# Searching among crystals that contain titanium for a prescribed minimum direct gap

Among 10 crystals that contain titanium, a crystal with a minimum direct gap of 1.859 eV within 0.050 eV is sought. The candidates are calculated one after another with PBE in the unnamed code. Earlier calculations provide the formation energy for each candidate, as summarized below.

| candidate | structure | formation energy (eV/atom) |
|---|---|---|
| KTi2BiO6 | P4/mmm | −2.3741 |
| Ti2N2O | I4/mmm | −1.9450 |
| ZrTi2Pb3O9 | P4/mmm | −2.3090 |
| KTi2AlO6 | P4/mmm | −2.2707 |
| TiO2 | P4_2/mnm | −3.0168 |
| ZrTiS4 | P2_12_12 | −1.3112 |
| TiO2 | P3_221 | −3.0166 |
| TiWO5 | Pmn2_1 | −2.4571 |
| SrCaTi2O6 | I-42m | −3.1262 |
| HfTiInCuO6 | R3 | −2.2678 |

Earlier results indicate that, within crystals that contain titanium, the minimum direct gap mostly falls as the formation energy rises: those with a higher formation energy have a smaller minimum direct gap. The search was directed on this basis.

1. The search is begun with ZrTi2Pb3O9, giving 1.680 eV.
2. This result is too low, so a crystal with a lower formation energy is taken next: TiWO5, with a formation energy of −2.4571 eV/atom. It gives 1.873 eV.

This crystal meets the target within the tolerance and is thus the one being looked for.